Goal: find the biaxial strain in the (001) plane at which the mean nearest-neighbour distance of HfNbO4 (Pmmn) equals 2.0606 Å to within 0.0008 Å. Method: PBE calculations in the unnamed plane-wave code. Runs can be done at 0, +0.5, +1 and +1.5 %, and at no other setting.

We start at 0 %. The result is 2.0496 Å. The next run uses +1 % and gives 2.0601 Å. This choice follows from two facts: the value so far is too low, and stretching a crystal usually moves its atoms apart. This lies within the tolerance around the target, and the search is complete after two runs.